**Biaxial strain in the (010) plane and the density of Zr2HfTiO8 (Cm)**

This section asks one question. What biaxial strain in the (010) plane gives Zr2HfTiO8 (Cm) a density of 5.373 g/cm³, within 0.008 g/cm³? Runs with PET-OMat-S+D3(BJ) in UPET settle it. Only the settings -0.75, 0, +0.75 and +1.5 % are available for runs.

The search begins at 0 %, with a result of 5.475 g/cm³.

A value that is too high calls for a change of setting. Since stretching a crystal usually lowers its density, the change went toward +1.5 %. This gave 5.374 g/cm³. The value falls within the tolerance. The search took two runs in all.